### Searching crystals that contain gadolinium for a target maximum zone-centre phonon frequency without LO shift

The question is which of 14 crystals that contain gadolinium has a maximum zone-centre phonon frequency without LO shift of 404.92 cm⁻¹, within 20.00 cm⁻¹. The maximum zone-centre phonon frequency without LO shift is calculated with MACE-MPA-0 in MACE 0.3.16, one candidate at a time. Below is the mean atomic mass of each candidate, known before the search.

```
candidate             mean atomic mass (u)
GdScSi4 (I-4m2)                         52
GdSc3O6 (Cm)                            39
GdYN2 (P4/mmm)                          69
KGdCo2O6 (P4/mmm)                       41
GdGa3B3 (R3m)                           57
GdYSi4 (I-4m2)                          60
LaGdCuO4 (I4mm)                         61
CeGdCuO4 (Cmcm)                         61
GdCo2SiGe (I4mm)                        75
GdCdHg (P6_3/mmc)                      157
GdLuIn2 (Heusler)                      140
Gd2Al4Ga4Co (P4/mmm)                    69
GdInCuO4 (I4mm)                         57
Gd4BiSbS4 (P4/mmm)                     109
```

Among crystals that contain gadolinium, a higher mean atomic mass usually goes with a lower maximum zone-centre phonon frequency without LO shift. The search uses this to pick the next candidate.

1. First, GdCo2SiGe is calculated. It gives 354.88 cm⁻¹.
2. This is too low. So a crystal with a lower mean atomic mass is next: GdYN2, with 69 u. It gives 418.63 cm⁻¹.

This crystal is the one that was searched for.